Goal: a formation energy of -0.857 eV/atom, within 0.100 eV/atom, among 9 crystals that contain scandium. Method SCAN, program VASP, one crystal per run.

From earlier calculations, volume per atom is already available for each candidate:

```
candidate	structure	volume per atom (Å³)
KScZr2O6	Pmm2	14.1
ScIn5N6	P31m	15.4
LuScAl2O6	P2_1/c	11.0
ScAlN2	R-3m	9.8
Sc3InO6	Pc	11.6
ScRh3B	Pm-3m	13.5
ScZn3B	Pm-3m	14.4
ScGaSb2	P3m1	32.4
Sc2AlInN4	Cmmm	11.0
```

The choice of candidates relies on earlier results for crystals that contain scandium, in which a larger volume per atom has mostly come with a higher formation energy. Start with ScIn5N6: -0.398 eV/atom. Above target, so smaller volume per atom next: ScRh3B, volume per atom 13.5 Å³, gives -0.849 eV/atom. This is the crystal sought. Search closed.